Target refractive index at 589 nm with excitons: a search among crystals that contain oxygen

Among 9 crystals that contain oxygen, we want one whose refractive index at 589 nm with excitons is 1.49, within 0.02. The refractive index at 589 nm with excitons is calculated for each candidate in turn, with HSE06+BSE in VASP. The crystal structures had been relaxed beforehand with HSE06+D3.

We already have the mean atomic mass for all candidates, as shown in the table.

| candidate | structure | mean atomic mass (u) |
|---|---|---|
| ZrW2O8 | P-3m1 | 53 |
| ZrMo2O8 | P-3m1 | 37 |
| H4CN2O | Pnma | 8 |
| AsOF | Cc | 37 |
| ZrWMoO8 | P3m1 | 45 |
| H4CN2O | P2_1/c | 8 |
| CO2 | Pbcn | 15 |
| CO2 | Cmce | 15 |
| H4CN2O | P-42_1m | 8 |

For crystals that contain oxygen, earlier results point to a trend: the mean atomic mass and the refractive index at 589 nm with excitons mostly rise together. So a higher mean atomic mass suggests a higher refractive index at 589 nm with excitons, and we pick accordingly. The first candidate is ZrW2O8, and its refractive index at 589 nm with excitons comes out at 2.03. That is too high, so we move to a crystal with a lower mean atomic mass: CO2 (Cmce), at 15 u. It gives 1.50. This is the crystal we were looking for, so the search stops after two runs.